The mean nearest-neighbour distance across crystals that contain thallium and the search for a chosen value

Calculations with PBEsol in Quantum ESPRESSO are used to search 14 crystals that contain thallium for one whose mean nearest-neighbour distance comes to 1.966 Å, allowing a deviation of 0.040 Å, with one candidate calculated at a time.

The table below lists the candidates together with their mean atomic mass, which is already known.

| candidate | mean atomic mass (u) |
|---|---|
| NaTlO2 (R-3m) | 65 |
| Y3MgTl2 (P-3m1) | 117 |
| Sc3TlN (Pm-3m) | 71 |
| AlTlF4 (P4/mmm) | 51 |
| RbTl6Au4 (P-6m2) | 191 |
| TlPbBr3 (Pnma) | 130 |
| NaTlSe2 (I-4m2) | 96 |
| TlPd3 (I4/mmm) | 131 |
| Tl2SnAs2S6 (P-3) | 79 |
| ScZnTl (P6_3/mmc) | 105 |
| TlSbO3 (R-3) | 75 |
| K2InTlSe2O2 (Pmm2) | 73 |
| Tl3BiSe3 (R3m) | 151 |
| AlTlO2 (Fd-3m) | 66 |

Previous results for crystals that contain thallium suggest a common trend: where the mean atomic mass is higher, the mean nearest-neighbour distance is mostly larger as well, and the search draws on this.

1. The first candidate is RbTl6Au4, and its mean nearest-neighbour distance is calculated to be 2.969 Å.
2. Since this is too high, a crystal with a lower mean atomic mass is taken next: NaTlSe2, with a mean atomic mass of 96 u, which gives 2.942 Å.
3. The result lies above the target, so the next candidate should have a lower mean atomic mass. This is AlTlF4, whose mean atomic mass is 51 u, and it yields 1.984 Å.

This crystal thus meets the target of 1.966 Å, which concludes the search.